The question is this. At what strain along [010] under uniaxial stress does the uniaxial stress of MgZn2CdO4 (Amm2) reach 1.7 GPa, within 0.2 GPa? We answer it with PET-OMat-S calculations in UPET. Calculations can be run at -1.6, -0.8, +0.8 and +1.6 %, and at no other setting.

At +0.8 %, the starting point, the value is 0.8 GPa.

The current value is too low. It is known that more stretching needs more tensile stress. This points towards +1.6 %, which gives 1.6 GPa.

That is close enough to 1.7 GPa. The search stops after two runs.